## WO3 (P4/ncc): minimum direct gap against strain along [110] under uniaxial stress

The target is a minimum direct gap of 1.715 eV for WO3 (P4/ncc), within 0.020 eV. The setting to vary is the strain along [110] under uniaxial stress. Each run uses HSE06 in the unnamed plane-wave code. We can run the calculation at -3, -1.5, 0, +1.5 and +3 % only.

First run: 0 %. Result: 2.026 eV. Too high, and one run gives no direction. A second run follows at +3 %. It gives 1.704 eV. This meets the target 1.715 eV. No further runs are needed. Between the runs, the value would be exactly 1.715 eV at about +2.90 %.